## Pressure as a control parameter for the lattice parameter a of SrIrPb2O6 (Fm-3m)

The pressure at which the lattice parameter a of SrIrPb2O6 (Fm-3m) reaches 8.3015 Å, within 0.0100 Å, was determined from CHGNet 0.3.0 calculations performed with the chgnet package. Only the settings 0, 3, 6, 9 and 12 GPa could be sampled in the calculations.

The search was started at 0 GPa, where 8.5799 Å was found.
The value obtained so far was too high. Since pressure usually shortens the lattice parameters, the search moved to 3 GPa, which gave 8.5023 Å.
A linear estimate based on the last two results places the target near 10.8 GPa. The closest available setting is 12 GPa, at which 8.3050 Å was obtained.
Agreement within the tolerance was thereby reached after three runs, and the search was ended.